To find out at which biaxial strain in the (001) plane the minimum direct gap of AlGaIn2O6 (Cm) equals 2.01 eV within 0.02 eV, a series of PBE runs was made in CP2K. For the structures, we relied on a prior relaxation with PBEsol. The available runs cover -0.75, 0, +0.75 and +1.5 %, and nothing in between or beyond.

Starting at -0.75 %, we get 2.22 eV. An extreme setting was tried first. The value there is too high. Only one direction is left open. Setting +0.75 % is run next. It yields 2.01 eV. That result is within the tolerance, which ends the search.